## Screening crystals of space group P3m1 that contain sulfur for a target density

Among 12 crystals of space group P3m1 that contain sulfur, one with a density of 6.45 g/cm³ ± 0.07 g/cm³ is sought. Each candidate is calculated in turn, using Stillinger-Weber in LAMMPS 22 Jul 2025. The table lists the mean atomic mass of each candidate, known beforehand.

```
candidate	mean atomic mass (u)
Zn4Hg4Te3SeS4	103
ZnCd5S6	68
Zn2HgS3	71
Cd3HgS4	83
Cd3Hg3TeS5	102
Zn2CdTeS2	72
Zn4Cd4Te5S3	90
Hg4SeS3	122
Cd4Te2SeS	102
Zn6Cd2Se3S5	63
Zn5CdTe3S3	77
Zn3CdSe2S2	66
```

Guide for the choice: in earlier results on crystals of space group P3m1 that contain sulfur, those with a higher mean atomic mass mostly had a higher density.

The search begins with Zn4Hg4Te3SeS4, which gives 6.61 g/cm³. Too high. Next is Cd3Hg3TeS5, with the lower mean atomic mass of 102 u, giving 6.45 g/cm³. With a target of 6.45 g/cm³, this crystal meets the criterion, and no further crystals are needed.